## Exercise: setting the mean nearest-neighbour distance of Zn5CoO6 (P3m1) by changing the biaxial strain in the (0001) plane

In this exercise, we look for the biaxial strain in the (0001) plane at which Zn5CoO6 (P3m1) has a mean nearest-neighbour distance of 1.9784 Å, to within 0.0010 Å. The calculations use PBEsol in VASP 6.6.1. Keep in mind that runs exist for -1, 0, +1 and +2 % only.

Our first run is at 0 %. The result is 1.9647 Å.

So far the value is too low. Since stretching a crystal usually moves its atoms apart, the next run uses +2 %, which gives 1.9782 Å.

This lies within the tolerance of the target, so no further runs are needed.